## Searching among crystals that contain barium for a given maximum lasting d-shell moment

The task is to find, among 16 crystals that contain barium, one whose maximum lasting d-shell moment is 1.440 μB within 0.200 μB. Candidates are calculated one by one with PBEsol+DMFT, using w2dynamics. For the structures themselves, a prior relaxation with r2SCAN was used. The calculations assume a paramagnet at 600 K. Each candidate has a maximum instantaneous d-shell moment known from earlier calculations. These values appear in the following table.

```
candidate	structure	max. instantaneous moment of a d shell (μB)
BaSrTiNbO6	F-43m	1.4
Ba2SrFe3O9	P-3m1	4.0
Ba6Ni5O15	R32	1.9
Ba2NbFeO6	Fm-3m	4.7
BaRu2O6	P-31m	1.8
BaSrCu6O8	Immm	0.9
Ba2Fe2Se2Br2O	I4/mmm	3.9
BaNiIr2	R3m	1.0
Ba2TiMoO6	Fm-3m	2.0
Ba3TiTa2O9	P-3m1	1.4
BaRuO3	cubic perovskite	1.8
BaPdSe3	P6_3/mmc	0.9
BaRu2As2	I4/mmm	1.5
Ba2FeBiO6	Fm-3m	3.5
Ba3CaRu2S9	P-3m1	1.5
Ba2NiF6	I4/mmm	1.9
```

Among crystals that contain barium, a larger maximum instantaneous d-shell moment has mostly gone together with a larger maximum lasting d-shell moment in earlier results, and the search makes use of this. The first candidate is BaRu2As2, whose maximum lasting d-shell moment comes out at 0.000 μB. The result lies below the target. The next candidate therefore has a larger maximum instantaneous d-shell moment, namely Ba2TiMoO6 at 2.0 μB, and gives 1.364 μB. This crystal is the one sought, and the search ends after two runs.